For AlGa2InSb4 (Pm), we seek the share of Sb replaced by As that yields a volume per atom of 23.91 Å³ to within 0.30 Å³, by means of PBEsol calculations in the unnamed code. The search is restricted to the discrete settings 0, 25, 50, 75 and 100 %.

An initial run at 75 % yields 25.42 Å³. The value is too high. Since one run alone does not show which way to proceed, a further run is made at 50 %, which yields 26.95 Å³.

A linear estimate from the two latest runs gives approximately 100 %. Running at the nearest available setting, 100 %, yields 23.98 Å³. This value meets the target within the tolerance, and no further calculations are required.